Finding the biaxial strain in the (001) plane that gives Be12Co (I4/mmm) a target volume per atom

We look for the biaxial strain in the (001) plane at which Be12Co (I4/mmm) has a volume per atom of 7.912 Å³, within 0.010 Å³, and run PBEsol calculations in GPAW to find it. The data set contains runs at -1.5, -1, -0.5 and 0 % only.

We start at -1.5 % and obtain 7.842 Å³. The current value is too low, and stretching a crystal usually gives it more volume. The search therefore continues with -0.5 %, where it finds 7.985 Å³. Drawing a straight line through the last two results, we expect the target at about -1.01 %. The run at -1 %, the nearest option, yields 7.913 Å³. This value falls within the tolerance of the target, so the search ends here after three runs.